## Which of the crystals of space group Pmm2 that contain phosphorus has the wanted volume per atom

Which of 12 crystals of space group Pmm2 that contain phosphorus has a volume per atom of 23.98 Å³, within 0.30 Å³? Candidates are calculated one by one with PBE in VASP. Known in advance, the mean atomic mass of each candidate is listed below:

```
candidate     mean atomic mass (u)
Al6SbP5                         37
AlIn3As2P2                      73
Ga2In2As3P                      78
Al3InAs3P                       56
AlSb3P4                         65
MgCuPCl                         39
AlGa3P4                         45
In2AsP                          84
In2Au2SbAs2P                   116
Al2Ga2PN3                       33
Ga2In2SbAs2P                    84
ZnSnAsP                         72
```

For crystals of space group Pmm2 that contain phosphorus, a higher mean atomic mass has mostly come with a larger volume per atom in earlier results, and the choice uses this.

1. A first run on In2AsP returns a volume per atom of 28.00 Å³.
2. Above target, so Al3InAs3P is chosen for its lower mean atomic mass of 56 u. It yields 24.17 Å³.

That matches 23.98 Å³ within the tolerance, so this is the crystal.